The aim was to find the pressure that brings the static permittivity of BaO (rock salt) to 47.7, within 1.0. The calculations used r2SCAN in the unnamed code. Calculations are available only at 0, 2, 4 and 8 GPa.

A first calculation at 8 GPa yielded 35.4.

At the end of the range, the first run fell short of the target. This leaves only settings on one side as candidates. We therefore turn to 4 GPa. It gives 42.2.

From the last two runs, a linear estimate puts the target at about 0.8 GPa. The run at the nearest setting, 0 GPa, yielded 58.8.

A linear estimate from the last two runs places the target near 2.7 GPa. We used the nearest available setting, 2 GPa, and obtained 48.3.

The run at 2 GPa gave 48.3, which meets the target of 47.7. The search took four runs.